At which biaxial strain in the (0001) plane does the density of WMo3Se2S6 (P3m1) come to 6.22 g/cm³, within 0.02 g/cm³? Calculations with PBE+D3(BJ) in GPAW 26.7.0 answer this. At present, the runs are limited to 0, +1.5, +3 and +4.5 %.

First, at 0 %: 6.37 g/cm³. So far the result is too high, and stretching a crystal usually lowers its density. This points to +3 % as the next setting. It gives 6.07 g/cm³. A straight line through the last two runs reaches the target at about +1.5 %. The nearest available setting is +1.5 %, which gives 6.21 g/cm³. This is within the tolerance, so the search ends here.